One candidate at a time, the Young's modulus of 13 crystals of space group P3m1 that contain carbon is calculated with PET-OMat-S in UPET until one comes to 100.78 GPa, within 20.00 GPa. Candidates and their volume per atom, from prior calculations:

```
candidate   volume per atom (Å³)
V8Al2C3N3                   10.4
VWC2                        12.2
VGaGeC                      15.5
Si4PbC5                     11.9
ZrHf2CN2                    12.2
TaMo2CN2                    10.6
TaW2CN2                     10.7
TaCr2CN2                     9.2
Si3Ge5Sn3C                  23.5
TiTaNb2C2                   13.9
V4MoAs4C                    14.1
TiV3Al2C2                   12.5
TiTaNbC3                    11.0
```

Among crystals of space group P3m1 that contain carbon, a larger volume per atom mostly goes with a lower Young's modulus, according to earlier results. The search uses this.

For TaMo2CN2, the first candidate, the Young's modulus comes out as 476.17 GPa. To bring the value down, Si3Ge5Sn3C is taken next, with a larger volume per atom of 23.5 Å³. It gives 93.42 GPa. This is the crystal sought, and the search ends.